Which of the crystals that contain strontium meets a target minimum direct gap?

Using the unnamed code at the r2SCAN level, we calculate the minimum direct gap of 12 crystals that contain strontium one at a time until a value of 3.771 eV, within 0.100 eV, is found. The volume per atom of each candidate, known from earlier calculations, is listed below.

```
candidate           volume per atom (Å³)
Sr6TeCN2 (P4/mmm)                 25.872
SrMoTeO6 (P312)                   14.793
SrHgPBr (Pmm2)                    30.879
SrHfAl2O6 (I-42m)                 10.105
SrCaCd4As4 (C2/m)                 25.070
SrZr2SnO6 (P4/mmm)                14.269
SrSn2PbO6 (P4/mmm)                13.461
SrLi2SnS4 (I-42m)                 22.414
Sr2HfSiO6 (Fm-3m)                 11.588
RbSr2AsBr2 (P-6m2)                35.548
SrCaZn4P4 (C2/m)                  19.769
Sr2Ca2Sb2O (Imm2)                 28.367
```

For crystals that contain strontium, earlier data suggest that the minimum direct gap is mostly smaller where the volume per atom is larger, which is used to direct the search.

SrLi2SnS4 is calculated first and gives 2.980 eV.

As this falls short of the target, a crystal with a smaller volume per atom is chosen next: SrCaZn4P4, with 19.769 Å³, which gives 1.345 eV.

The calculation for SrCaZn4P4 runs against the rule of thumb, moving away from the target, so the volume per atom cannot be the only guide. We continue with the remaining candidates. With the value too low, a smaller volume per atom is sought, and SrHfAl2O6 (10.105 Å³) is selected. It returns 3.729 eV.

After three runs, SrHfAl2O6 is found to give 3.729 eV, within tolerance of the target.